This search looked among 8 crystals that contain aluminium for one with a band gap of 6.14 eV, within 0.20 eV. Candidates were calculated one after another using r2SCAN in VASP 6.6.1. All crystal structures came from an earlier relaxation with PBE. Each candidate's mean atomic mass was known beforehand, as listed here.

\begin{tabular}{lrr}
\hline
candidate & structure & mean atomic mass (u) \\
\hline
MnAlCoSn & F-43m & 65 \\
GaAlN2 & P4/mmm & 31 \\
TiTaNbAl9 & Fmm2 & 47 \\
Al2Ga3Sb5 & Imm2 & 87 \\
ZrMn4Al8 & I4/mmm & 41 \\
LiAlO2 & R-3m & 16 \\
Al3InP2N2 & Pm & 36 \\
AlPO4 & P3\_221 & 20 \\
\hline
\end{tabular}

Earlier results for crystals that contain aluminium showed that those with a higher mean atomic mass mostly had a smaller band gap. This guided the choice of candidates.

The first calculation, for ZrMn4Al8, gave a band gap of 0.00 eV. To raise the value, a lower mean atomic mass was needed. AlPO4, with a mean atomic mass of 20 u, came next and gave 6.17 eV. This was the crystal that had been looked for, and the search ended after two runs.